## Matching a wanted maximum zone-centre phonon frequency without LO shift within crystals of space group P4/mmm

The task is to pick out, from 13 crystals of space group P4/mmm, one with a maximum zone-centre phonon frequency without LO shift of 718.71 cm⁻¹ within 20.00 cm⁻¹. The candidates are calculated singly with PBE in VASP. Earlier calculations already give the mean nearest-neighbour distance of each candidate, listed below.

| candidate | mean nearest-neighbour distance (Å) |
|---|---|
| Hf2TiPb3O9 | 2.1860 |
| VAl | 2.6623 |
| MnFePd2 | 2.7019 |
| La2LuScO6 | 2.2252 |
| AgHgO | 2.2898 |
| Na2TaBiO6 | 2.1680 |
| K2ClF | 3.0087 |
| Al2CoMo | 2.5301 |
| TaNb2Ru3 | 2.7256 |
| Ba2SnPbO6 | 2.2859 |
| GeSnSeS | 2.8670 |
| Al5Co | 2.6390 |
| BaPd2P2 | 2.6351 |

Earlier results for crystals of space group P4/mmm show that those with a larger mean nearest-neighbour distance mostly have a lower maximum zone-centre phonon frequency without LO shift. We use this to guide the choice.

The search opens with BaPd2P2. Its maximum zone-centre phonon frequency without LO shift is 329.05 cm⁻¹.

That is too low, so we moved to a crystal with a smaller mean nearest-neighbour distance: Na2TaBiO6, at 2.1680 Å. It gives 727.45 cm⁻¹.

This is the one we were looking for, found after two runs.